We look for a minimum direct gap of 3.99 eV, within 0.10 eV, among 11 films with (100) faces, calculating one candidate at a time with PBEsol in Quantum ESPRESSO 7.5.

Earlier calculations give the mean nearest-neighbour distance of each candidate:

```
candidate,crystal structure,film,mean nearest-neighbour distance (Å)
Y2Sc3N5(100),C2/m,19.0 Å,2.200
HfO2(100),rutile,12.0 Å,2.022
ZnCdO2(100),Pmn2_1,8.5 Å,1.979
TiSiO4(100),C2/m,8.9 Å,1.785
GaInO3(100),C2/m,6.3 Å,1.913
BaCO3(100),C2/m,13.5 Å,1.561
MgSiN2(100),Pna2_1,10.6 Å,1.782
HfTiO4(100),C2,9.7 Å,1.882
Zn6Te5Se(100),C2,19.1 Å,2.541
Ga2InAs2P(100),I-4m2,4.0 Å,2.388
Al2GaAsP2(100),Imm2,11.7 Å,2.359
```

We can use a trend from earlier results: in films with (100) faces, a larger mean nearest-neighbour distance usually comes with a smaller minimum direct gap.

The first candidate is Zn6Te5Se(100), with a minimum direct gap of 1.42 eV. The result is below the target, so we move to a smaller mean nearest-neighbour distance. The crystal GaInO3(100), at 1.913 Å, gives 2.01 eV. That is too low, so the next crystal should have a smaller mean nearest-neighbour distance: MgSiN2(100), with 1.782 Å. It gives 2.34 eV. Too low. We pick a crystal with a smaller mean nearest-neighbour distance, BaCO3(100) (1.561 Å), and get 3.95 eV. This crystal meets the target within the tolerance, and the search ends after four runs.